We determine the pressure at which AlB3N4 (Imm2) attains a lattice parameter b of 12.755 Å to within 0.040 Å, using PET-OMAD-S+D3(BJ) in UPET 0.3.1. Calculations are available only at 0, 0.5, 1 and 2 GPa.

The first run, at 0 GPa, gives 13.216 Å.

1 GPa is chosen next because the value is too high and pressure usually shortens the lattice parameters. This run gives 12.764 Å. The run at 1 GPa gives 12.764 Å, which meets the target of 12.755 Å after two runs.